Which strain along [110] under uniaxial stress gives Na2Te (antifluorite) a uniaxial stress of 0.494 GPa, within 0.070 GPa? We address this with SCAN calculations in VASP 6.6.1. Calculations are available only at -1.6, -0.8, +0.8 and +1.6 %.

Our first run uses +1.6 % and returns 0.669 GPa. The current result is too high. It is known that more stretching needs more tensile stress. This points to +0.8 %, which yields 0.325 GPa. The search ends without a setting inside the tolerance. The target, 0.494 GPa, falls between the results of the neighbours +0.8 % and +1.6 %. Of these, +0.8 % is closer, at 0.325 GPa. A linear estimate places the target at about +1.19 %.